Adjusting pressure to obtain a given density for Sn (Pm-3m)

Using VASP with SCAN, I determine at which pressure the density of Sn (Pm-3m) is 7.55 g/cm³, to within 0.08 g/cm³. The protocol allows runs at 0, 2, 4 and 8 GPa and at no other settings.

The first run, at 0 GPa, gives 6.95 g/cm³. So far the value is too low. It is known that pressure raises the density. I therefore choose 4 GPa as the next setting and obtain 7.39 g/cm³. The last change was correct in direction but insufficient. The run at 8 GPa gives 7.77 g/cm³. The search ends without a match. Neighbouring settings 4 GPa and 8 GPa bracket the target of 7.55 g/cm³, yet both results stay outside the tolerance. I record 4 GPa as the closest, with 7.39 g/cm³, and note that linear interpolation puts the target at about 5.7 GPa.